### Target density for TeSe5 (C2) through adjustment of the biaxial strain in the (010) plane

For TeSe5 (C2), we search for the biaxial strain in the (010) plane that brings the density to 5.789 g/cm³ within 0.020 g/cm³. Each run is a PBE+D3(BJ) calculation in VASP 6.6.1. Only the settings -3, -1.5, 0, +1.5 and +3 % can be computed, and the search is restricted to these values.

Our starting point is +1.5 %, which gives 5.550 g/cm³. The result so far is too low, and stretching a crystal usually lowers its density. On that basis the search continues with 0 %, which returns 5.641 g/cm³. A linear estimate from the last two runs puts the target near −2.4 %. We run at −3 %, the closest setting available, and get 5.801 g/cm³. The search stops at −3 %, where the result of 5.801 g/cm³ meets the target. It took three runs in all.

For reference, every run is collected in the following table in the order it was carried out.

```
strain (%)  density (g/cm³)
1.5                   5.550
0                     5.641
−3                    5.801
```